Finding the strain along [001] under uniaxial stress at which CdS (zinc blende) reaches the wanted transverse strain

My goal was a transverse strain of 0.308 % for CdS (zinc blende), within 0.040 %, by adjusting the strain along [001] under uniaxial stress. I did the calculations in SIESTA at the PBEsol level. Runs are possible only at -1, -0.5, +0.5 and +1 %.

At +0.5 %, the first result was −0.206 %. The last result was too low, and since a crystal that is stretched in one direction usually shrinks across it, −1 % was the sensible next setting. That run gave 0.430 %. Following a straight line through the last two results, I expected the target near −0.71 %. So I tried −0.5 %, the nearest setting, and got 0.213 %. I ended without a setting that works. −1 % and −0.5 % are adjacent settings whose results bracket 0.308 %, yet both miss the tolerance. −0.5 % comes closest at 0.213 %, and interpolating linearly puts the target near −0.72 %.

The table below collects the runs described above, in the order in which I made them.

\begin{tabular}{lr}
\hline
strain (\%) & transverse strain (\%) \\
\hline
0.5 & -0.206 \\
-1 & 0.430 \\
-0.5 & 0.213 \\
\hline
\end{tabular}